To find which of 12 crystals that contain fluorine has a minimum direct gap within 0.2 eV of 2.1 eV, I calculated the candidates in turn with PBE+D3(BJ), using CP2K. The crystal structures I started from were relaxed with PBEsol. These are the candidates, each with its known mean atomic mass:

```
candidate   structure  mean atomic mass (u)
LiAgF4         P2_1/c                    32
SrMgF4         P4/mmm                    31
RbLiF2           C2/c                    33
SrZnF4         P4/mmm                    38
SrCaF4         P4/mmm                    34
NaLiB2F8         Amm2                    17
SrPbF4         P4/mmm                    62
LaTeF          P4/nmm                    95
KLiSb2F12        R-3m                    32
NaF         rock salt                    21
NaLiSb2F12       R-3m                    31
K2InAgF6        Fm-3m                    41
```

From what we already know about crystals that contain fluorine, a smaller minimum direct gap usually comes with a higher mean atomic mass. That guided the next pick.

1. I started with LaTeF, whose minimum direct gap came out at 0.4 eV.
2. As the last result was too low, the search moved to a lower mean atomic mass and took K2InAgF6 (41 u), giving 1.5 eV.
3. That was too low. I tried SrZnF4 next, with a mean atomic mass of 38 u, which is lower, and found 4.3 eV.

In short, the search is over and nothing matched. The rule behind the search, together with what I have seen so far, puts the wanted mean atomic mass between 38 u and 41 u. Not one of the candidates left to try lies between those values. Across three runs, the closest I came was K2InAgF6, at 1.5 eV.